Using PBE in VASP, we went through 12 crystals of space group P6/mmm one candidate at a time, looking for one with a volume per atom of 36.15 Å³, within 1.00 Å³.

The mean atomic mass is already known for every candidate and is listed below.

```
candidate  mean atomic mass (u)
NbAl2                     48.96
B3C                       11.11
YMo6                      94.94
BaC5                      32.90
MgHf2O                    99.32
BaIr2                    173.92
SbAs2                     90.53
Sn5H                      99.09
BaB5                      31.90
NaAl2                     25.65
Cs2H                      88.94
RbTaAs2                  104.07
```

Among crystals of space group P6/mmm, a higher mean atomic mass has mostly gone together with a larger volume per atom in earlier results. This trend guides which candidate we try next.

1. The first candidate is NaAl2, with a volume per atom of 21.31 Å³.
2. This is too low, so we turn to a crystal with a higher mean atomic mass: NbAl2, whose mean atomic mass is 48.96 u. It gives 16.39 Å³.
3. The result for NbAl2 moved away from the target, against the rule of thumb, so the mean atomic mass is not all that matters here. We continue the search. Since the value is too low, the next candidate should have a higher mean atomic mass. We chose RbTaAs2, with 104.07 u, and found 35.60 Å³.

That result lies within the tolerance, which makes this crystal the one sought. The search took three runs in total.